Finding the biaxial strain in the (010) plane at which La2IrSn4 (Amm2) reaches a wanted mean nearest-neighbour distance

We look for the biaxial strain in the (010) plane at which La2IrSn4 (Amm2) has a mean nearest-neighbour distance of 2.9021 Å (to within 0.0010 Å), using PBEsol in CP2K 2026.2. Runs can be performed at 0, +1, +2 and +3 %, but not at any intermediate setting.

We start at +1 %, which gives 2.9085 Å. Because stretching a crystal usually moves its atoms apart, a value that is too high points toward 0 %. That run gives 2.9016 Å. That result meets the target of 2.9021 Å within the tolerance, and we stop after two runs. An interpolation between runs places exactly 2.9021 Å near +0.07 %.